Here the biaxial strain in the (010) plane serves as the setting to be tuned. The goal is a volume per atom of 15.296 Å³ for NaLi2Sc3N3Cl3 (Cm), within 0.040 Å³, as calculated with r2SCAN+rVV10 in the unnamed code. The available runs cover the settings -1.2, 0, +1.2 and +2.4 %. No other setting can be run.

The search begins at 0 %, which gives 14.728 Å³. The last result was too low. The correction follows from the fact that stretching a crystal usually gives it more volume. The next run was made at +2.4 %. This gave 15.294 Å³. With this result, the target of 15.296 Å³ is met within the tolerance. The search is complete.